Our question concerns SiGe (P-6m2): which biaxial strain in the (10-10) plane yields a density of 4.03 g/cm³ within 0.02 g/cm³? We proceed by running r2SCAN calculations in VASP. Calculations are available only at -3.6, -2.4, -1.2 and 0 %, so the answer has to be one of these settings.

At 0 %, the starting point, the result is 3.92 g/cm³. -1.2 % is the next choice: the value is too low, and stretching a crystal usually lowers its density. It yields 4.00 g/cm³.

Moving in the same direction again, to -2.4 %, gives 4.08 g/cm³. The results for the adjacent settings -2.4 % and -1.2 % straddle 4.03 g/cm³, and neither is close enough. Of the two, -1.2 % is nearer, giving 4.00 g/cm³. Drawing a straight line between the two results, one would expect to reach the target at about -1.7 %.